## Finding the biaxial strain in the (001) plane at which Ta2NbMoC4 (Cm) reaches a target density

To answer at which biaxial strain in the (001) plane the density of Ta2NbMoC4 (Cm) reaches 11.289 g/cm³ within 0.020 g/cm³, runs with PET-OMAD-S in UPET 0.3.1 are carried out. Only the settings 0, +0.8, +1.6 and +2.4 % were available for the runs.

First, 0 % is tried, giving 11.512 g/cm³. It is known that stretching a crystal usually lowers its density. With the present value too high, the next run therefore uses +1.6 %, which yields 11.298 g/cm³. The tolerance is satisfied at this point, which concludes the search.